Which of 10 crystals that contain sulfur has a Debye temperature of 240.72 K, within 8.00 K? To answer this, I calculated the Debye temperature of one candidate after another with PET-MAD-S 1.6 in UPET 0.3.1.

Earlier calculations provide the volume per atom for each candidate, as listed in the following table.

```
candidate  structure  volume per atom (Å³)
ZrTi7S8        P-6m2                 15.34
Rb2SI3Br3        R3m                 36.24
In2TeS          Fdd2                 29.45
Mg6Se5S           Cm                 25.74
Ba2SeS3           P1                 30.77
Pb2SeS          Imma                 28.15
CdPbS2          R-3m                 23.27
AgSbS2          Pnma                 24.04
Zr4SeS7          R3m                 24.30
ZrWS2           Pmm2                 15.92
```

Earlier results for crystals that contain sulfur show that those with a larger volume per atom mostly have a lower Debye temperature. I used this to guide the choice of the next candidate.

Starting with Rb2SI3Br3, I obtain 130.48 K. Because this is too low, I picked Ba2SeS3 next, with a smaller volume per atom (30.77 Å³). The calculation yields 191.64 K. Linearly, the last two results suggest a volume per atom of roughly 26.38 Å³. The nearest remaining candidate, Mg6Se5S (25.74 Å³), gives 270.46 K. A straight line through the last two results puts the target at a volume per atom of about 27.64 Å³. Of the remaining candidates, Pb2SeS comes nearest (28.15 Å³), and it gives 194.74 K. I stopped the search at this point. The results and the search rule put the wanted volume per atom between 25.74 Å³ and 28.15 Å³, but no untried candidate lies in this interval. Of the crystals I computed, Mg6Se5S came closest, at 270.46 K.